At what strain along [0001] under uniaxial stress does the transverse strain of Hf4TiC2N3 (R3m) reach −0.138 %, within 0.030 %? We answer this with calculations using r2SCAN in the unnamed code. Only the following settings are available for runs: -1.5, -0.75, +0.75 and +1.5 %.

The first run, at −0.75 %, gives 0.160 %. Here a crystal that is stretched in one direction usually shrinks across it. With the value so far too high, that places the next run at +0.75 %, and the result there is −0.152 %.

This result is close enough to the target of −0.138 %, and we stop here after two runs. Interpolated between the runs, the value would equal −0.138 % at roughly +0.683 %.